Which of 9 films with (100) faces has a work function of 5.2 eV, within 0.1 eV? Candidates are calculated one at a time with r2SCAN in GPAW 26.7.0. Earlier calculations give the mean nearest-neighbour distance of each candidate:

```
candidate      crystal structure    film  mean nearest-neighbour distance (Å)
RuB2(100)                   Pmmn   4.3 Å                                1.862
CoP(100)                    Pnma  12.5 Å                                2.177
GaRu2P(100)                 P2_1  14.1 Å                                2.324
LaGa3Cu(100)                I4mm   4.2 Å                                2.623
CaPd2Ge2(100)             I4/mmm   6.4 Å                                2.582
WMoSi4(100)                 Cmmm   9.0 Å                                2.531
HfSiSe(100)               P4/nmm   9.0 Å                                2.647
ZrSiS(100)                P4/nmm   8.8 Å                                2.567
Ti2SiGe(100)              Pmn2_1   3.7 Å                                2.527
```

Within films with (100) faces, candidates with a larger mean nearest-neighbour distance have mostly shown a smaller work function in earlier results, which directs the selection.

The first candidate is ZrSiS(100), with a work function of 4.6 eV. Next, with a smaller mean nearest-neighbour distance: CoP(100) (2.177 Å), giving 5.2 eV. This crystal is the one sought, and the search ends.